# Picking from crystals of three elements a crystal with the right density

Here is the search for a density of 8.537 g/cm³, within 0.100 g/cm³, among 13 crystals of three elements. The density was calculated for one candidate at a time, with rSCAN in GPAW. Here are the candidates with their mean atomic mass, which we already know:

| candidate | structure | mean atomic mass (u) |
|---|---|---|
| KZnF3 | cubic perovskite | 32 |
| Li4RhH4 | I4/m | 15 |
| AlB2As3 | I-4m2 | 46 |
| LiZnAs | half-Heusler | 49 |
| LiZnP | half-Heusler | 34 |
| GeSnO4 | Cmmm | 43 |
| LiZnSb | half-Heusler | 65 |
| LuCdSn | half-Heusler | 135 |
| CuBSe2 | I-42d | 58 |
| Ga5InAs6 | P3m1 | 76 |
| AlSbP2 | P3m1 | 53 |
| GaAlN2 | R3m | 31 |
| ZnHgS2 | P3m1 | 83 |

I chose candidates with one trend in mind: in earlier results for crystals of three elements, those with a higher mean atomic mass tend to have a higher density.

I started with AlB2As3, which came out at 4.577 g/cm³. Since the result is below the target, I picked ZnHgS2, whose mean atomic mass is higher, at 83 u. It came out at 6.062 g/cm³. Too low, so I moved to a crystal with a higher mean atomic mass, namely LuCdSn (135 u), which gave 8.606 g/cm³. So this is the crystal in question, and the search ended after three runs.